The aim here is to find the biaxial strain in the (100) plane at which In4As3P (Cmm2) has a volume per atom of 29.7 Å³, within 0.1 Å³, using PBE calculations in the unnamed code. The permitted settings are fixed at 0, +1.2, +2.4 and +3.6 %, and no other values can be requested.

A first calculation at +1.2 % returns 29.2 Å³. Because stretching a crystal usually gives it more volume and the current value is too low, the workflow selects +3.6 % as the next setting. It returns 30.3 Å³. A linear estimate from the last two results puts the target at roughly +2.3 %, so the next run is at +2.4 %. It gives 29.7 Å³. This meets the target of 29.7 Å³ within the tolerance, which concludes the search.